Calculations with PBEsol in the unnamed code search 8 crystals that contain strontium for a degree of spin polarisation near the Fermi level of 25 %, within 2 %. One candidate is calculated at a time.

The table lists the candidates with their known mean atomic mass.

```
candidate           structure  mean atomic mass (u)
Sr2Mn2ZnSb3              I4mm                 89.47
SrRuO3       cubic perovskite                 47.34
Sr2Mn2ZnAs3              I4mm                 71.91
SrFeO2                 P4/mmm                 43.87
Sr2Mn2ZnPb3              I4mm                121.51
Sr2Mn2ZnSn3              I4mm                 88.33
SrTi3O6                P4/mmm                 32.72
Sr2Mn2ZnBi3              I4mm                122.18
```

Earlier results for crystals that contain strontium suggest a rule. A higher mean atomic mass mostly comes with a lower degree of spin polarisation near the Fermi level. Candidates were chosen with this in mind.

1. The search begins with Sr2Mn2ZnSn3, which gives 33 %.
2. This lies above the target. A higher mean atomic mass is needed. Sr2Mn2ZnSb3 has 89.47 u and gives 46 %.
3. Contrary to the rule of thumb, Sr2Mn2ZnSb3 gives a result further from the target. The mean atomic mass does not account for everything. The search continues. Since the value is too high, a crystal with a higher mean atomic mass comes next. That is Sr2Mn2ZnPb3, at 121.51 u, and it yields 24 %.

This crystal is the one sought. The search needed three runs in total.